For BaAl4 (I4/mmm), at which pressure does the volume per atom come to 21.543 Å³ within 0.100 Å³? This is settled by PET-OMat-S calculations in UPET 0.3.1. Worth bearing in mind that runs are limited to 0, 2, 4 and 6 GPa.

We begin at 0 GPa, which gives 23.752 Å³.

Because pressure lowers the volume per atom, and the current value is too high, 2 GPa is the setting to try next. It gives 22.892 Å³.

The last two runs, joined by a straight line, point to roughly 5.1 GPa. Running at 6 GPa, the nearest available, gives 21.539 Å³.

Inside the tolerance, so no further runs are needed. Three runs in all.